This section determines the share of S replaced by Se for which the maximum zone-centre vibration frequency of NaInS2 (R-3m) is 282 cm⁻¹ within 4 cm⁻¹. All runs use PBEsol in VASP. Runs are available at 0, 25, 75 and 100 % and at no intermediate or further settings.

A first run at 100 % results in 201 cm⁻¹. With the first run at the edge of the range giving too low a value, the search could only move in one direction. 75 % was therefore used next and gave 239 cm⁻¹. A linear estimate from the last two results gives about 47 %. The closest setting that can be used is 25 %, and it gives 271 cm⁻¹. The straight line through the two most recent results crosses the target at about 8 %. At 0 %, the nearest setting available, the result is 284 cm⁻¹. This meets the target within the tolerance. The search stops here, with four runs made in total.